Using LDA in GPAW 26.7.0, we calculate the density of 12 crystals of three elements one by one until one reaches 5.545 g/cm³ within 0.300 g/cm³. For every candidate, we know the mean atomic mass in advance, as the table shows.

| candidate | structure | mean atomic mass (u) |
|---|---|---|
| SrCu2Si2 | I4/mmm | 54.2 |
| BiTeCl | P6_3mc | 124.0 |
| SnSiO4 | P-42_1m | 35.1 |
| CdPbTe2 | P3m1 | 143.7 |
| NbRuAs | half-Heusler | 89.6 |
| Hf3SnO8 | P-43m | 65.2 |
| HfSO | P2_13 | 75.5 |
| BeCd2Se3 | I-4m2 | 78.5 |
| NiPtGe2 | Pmn2_1 | 99.8 |
| NaLi2P | Heusler | 17.0 |
| AlB2As3 | P3m1 | 45.6 |
| Mg3HgS4 | P-4m2 | 50.2 |

Among crystals of three elements, a higher mean atomic mass mostly goes with a higher density, according to earlier results. The search uses this to pick the next candidate.

1. The first candidate is NiPtGe2, and its density comes out as 11.511 g/cm³.
2. The result exceeds the target. We therefore pick NaLi2P, whose mean atomic mass is lower at 17.0 u, and obtain 1.963 g/cm³.
3. A linear estimate from the last two results suggests a mean atomic mass of about 48.1 u. Among those left, Mg3HgS4 is nearest, at 50.2 u. Its result is 3.705 g/cm³.
4. A linear estimate from the last two results suggests a mean atomic mass of about 85.3 u. Among those left, NbRuAs is closest with 89.6 u. Its result is 8.885 g/cm³.
5. From a linear estimate, the target lies at a mean atomic mass of about 64.2 u. Among the candidates left, Hf3SnO8 is closest with 65.2 u, giving 10.159 g/cm³.
6. With Hf3SnO8, the value moves away from the target despite the rule of thumb. The mean atomic mass is thus not the only factor, and we go on. Since the value lies above the target, we choose a lower mean atomic mass and calculate SrCu2Si2 (54.2 u), which gives 5.475 g/cm³.

With this result the search finds its crystal and stops after six runs.